At what biaxial strain in the (001) plane does SrNbO3 (cubic perovskite) have a density of 5.647 g/cm³, within 0.008 g/cm³? Calculations with PBE in GPAW answer this. Of all possible settings, only -1, -0.5, 0, +0.5 and +1 % are covered by calculations.

The first run, at 0 %, gives 5.688 g/cm³.

Given that stretching a crystal usually lowers its density, and that the present result is too high, the search continues with +0.5 %. The value there is 5.650 g/cm³.

That result meets the target of 5.647 g/cm³ within the tolerance, so no further runs are needed.